Target: a minimum direct gap of 5.9 eV, within 0.1 eV, among 8 crystals of space group P3_121. Each candidate is calculated in turn using PBEsol in VASP 6.6.1. All structures were relaxed with PBE before these calculations. The table gives the known mean atomic mass for every candidate.

| candidate | mean atomic mass (u) |
|---|---|
| AlPO4 | 20.3 |
| AlSbO4 | 35.5 |
| AlBiO4 | 50.0 |
| BeF2 | 15.7 |
| AlAsO4 | 27.7 |
| GeO2 | 34.9 |
| TiO2 | 26.6 |
| SiO2 | 20.0 |

In crystals of space group P3_121, as earlier results show, a smaller minimum direct gap mostly accompanies a higher mean atomic mass. The search uses this as a guide.

The search starts with AlBiO4, which gives 1.2 eV. Below target. Next is TiO2, whose mean atomic mass is lower, at 26.6 u. It returns 3.4 eV. Too low, so the search moves to a lower mean atomic mass and takes SiO2, with 20.0 u. The result is 5.9 eV. The result is close enough to the target, and the search among crystals stops here.